**Search among crystals of space group R3m for a target Young's modulus**

Which of 10 crystals of space group R3m has a Young's modulus of 208.40 GPa, within 7.00 GPa? The Young's modulus is calculated with PBEsol in the unnamed plane-wave code, one candidate at a time.

The table below lists the volume per atom of each candidate, taken from earlier calculations.

```
candidate   volume per atom (Å³)
NbSiC2                     12.14
Si7Sn3                     24.00
TiVMoC2                    10.89
MgSnAsP                    26.22
BaNiIr2                    22.03
Ga4BSb2As3                 22.82
Ga3In2P5                   22.18
AlGa3InN5                  11.98
Al3InSb3As                 28.72
AlGaBi2                    31.90
```

The choice is guided by earlier results for crystals of space group R3m: those with a larger volume per atom mostly have a lower Young's modulus. The search begins with Al3InSb3As, which gives 72.24 GPa. Too low. Next comes BaNiIr2, whose volume per atom is smaller at 22.03 Å³, and it gives 111.83 GPa. Since the result is too low, NbSiC2 is chosen for its smaller volume per atom (12.14 Å³). It gives 207.76 GPa. With the target of 208.40 GPa met within the tolerance, this crystal is the one that was looked for.